Finding the biaxial strain in the (100) plane that gives TaNbSb2O10 (Pm) a wanted volume per atom

At which biaxial strain in the (100) plane does TaNbSb2O10 (Pm) have a volume per atom of 14.03 Å³, within 0.03 Å³? To find out, we run PBEsol calculations in VASP at several settings. Here the available settings are -1.5, -0.75, 0, +0.75 and +1.5 %, and results exist for no others.

Starting at 0 %, the result is 13.76 Å³. As the value we have is too low, we use the fact that stretching a crystal usually gives it more volume to decide where to go next. This points to +1.5 %, for which the calculation gives 14.04 Å³. Since this lies within the tolerance of the target value, we stop here, having made two runs in total.